The question considered here is the strain along [010] under uniaxial stress at which InSe (C2/m) attains a minimum direct gap of 1.01 eV, with a tolerance of 0.01 eV. Calculations with PBE+D3(BJ), carried out in VASP 6.6.1, are used to answer it. Calculations are available only at 0, +0.75, +1.5 and +2.25 %.

At +0.75 %, the starting point, the calculation gives 0.96 eV.

Since the result falls short of the target and the direction of the dependence is not yet known, a further run follows at 0 %. The result there is 1.01 eV. The result meets the target of 1.01 eV within the tolerance, so the search stops after two runs.